# A wanted mean nearest-neighbour distance for ZnCdTe2 (P-4m2) by adjusting the pressure

Sought: the pressure that brings the mean nearest-neighbour distance of ZnCdTe2 (P-4m2) to 2.646 Å, within 0.004 Å. Each run uses bond-order in LAMMPS. Runs are restricted to 0, 1.5, 3 and 4.5 GPa, and the search is confined to these settings.

Starting at 0 GPa, the result is 2.675 Å. It is known that pressure usually brings the atoms closer together. Because the current value is too high, the next run used 3 GPa and obtained 2.624 Å. Drawing a straight line through the last two results puts the target near 1.7 GPa. The run at 1.5 GPa, the nearest setting, gives 2.647 Å. This is within the tolerance. The search is complete after three runs.

The table below lists every run described above, in the order in which they were made.

```
pressure (GPa)	mean nearest-neighbour distance (Å)
0	2.675
3	2.624
1.5	2.647
```